**Locating the biaxial strain in the (001) plane at which SrSe (rock salt) attains a required band gap**

Using ABINIT with WC, we determined which biaxial strain in the (001) plane brings the band gap of SrSe (rock salt) to 1.86 eV, allowing a deviation of 0.01 eV. Runs are available at -3, -1.5, 0, +1.5 and +3 % and at no other settings.

Starting at 0 %, we obtain 2.03 eV. Since the first value is above the target and its dependence on the setting is not yet known, a second run at -1.5 % was made. The result is 1.95 eV. A linear estimate based on the last two points places the target near -3.2 %. We therefore ran at -3 %, the closest setting available, and obtained 1.86 eV. This meets the target within the tolerance, and the search is therefore complete.